Target: a band gap of 1.24 eV, within 0.06 eV, among 14 crystals that contain indium. Each candidate is calculated in turn with r2SCAN+rVV10 in VASP. The crystal structures had been relaxed with a different method, PBE, before these calculations. Listed below is the mean atomic mass of each candidate, known beforehand.

| candidate | structure | mean atomic mass (u) |
|---|---|---|
| In3SbAsP | Cm | 95.35 |
| InBSbAs | R3m | 80.58 |
| InFe3O6 | R3 | 37.83 |
| YGaInN3 | Imm2 | 52.58 |
| AlIn5Sb4As2 | P3m1 | 103.16 |
| AlGaInSb3 | P3m1 | 96.13 |
| InCuO2 | P6_3/mmc | 52.59 |
| Sc3AlInN5 | Imm2 | 34.67 |
| Sr2LaIn | Heusler | 107.24 |
| Al2GaInN4 | R3m | 36.82 |
| GaIn3Bi4 | Cm | 156.26 |
| AlInP2 | P-4m2 | 50.94 |
| AlInCu2O4 | P2/m | 41.61 |
| AlGa4InN6 | P3m1 | 42.06 |

Earlier results for crystals that contain indium show that those with a higher mean atomic mass mostly have a smaller band gap. This was used to guide the choice.

1. The search starts with In3SbAsP, for which a band gap of 0.00 eV is obtained.
2. Below target, so the next candidate has a lower mean atomic mass: Sc3AlInN5 at 34.67 u, giving 1.48 eV.
3. A straight line through the last two points meets the target at a mean atomic mass of about 44.51 u. AlGa4InN6 is taken as nearest, at 42.06 u, and gives 1.09 eV.
4. A linear estimate from the last two results places the target near a mean atomic mass of 39.22 u. The closest remaining candidate, InFe3O6 at 37.83 u, gives 1.45 eV.
5. Too high. Next comes AlInCu2O4, whose mean atomic mass is higher (41.61 u). Result: 1.22 eV.

This crystal is the one sought, and the search ends.